The aim is to find the strain along [100] under uniaxial stress that brings the density of Sr2RuO4 (I4/mmm) to 5.782 g/cm³, to within 0.004 g/cm³. Calculations use PBE in VASP 6.6.1. Runs can only be done at -2, -1, 0, +1 and +2 %.

The first run, at −1 %, gives 5.826 g/cm³.

So far the result is too high. Given that stretching a crystal usually lowers its density, +1 % is the natural next step, and it gives 5.784 g/cm³. The target of 5.782 g/cm³ is thus met within the tolerance after two runs.